For Ir (hcp), the biaxial strain in the (0001) plane is varied until the mean nearest-neighbour distance comes to 2.6788 Å within 0.0050 Å, with each run calculated by PBE in GPAW 26.7.0. We can run the calculations at -3, -2, -1 and 0 %, and at no other settings.

At -3 %, the first result is 2.6620 Å. At present the value is too low. Physics tells us that stretching a crystal usually moves its atoms apart, so -1 % comes next. Its result is 2.7169 Å. Following a linear estimate from the last two results, the target lies near -2.4 %, so the next run is at -2 %. It gives 2.6894 Å. Neither -3 % nor -2 % is close enough, although these neighbouring settings give results on either side of 2.6788 Å. Of the two, -2 % is closer, at 2.6894 Å. A linear estimate between them reaches the target at roughly -2.4 %.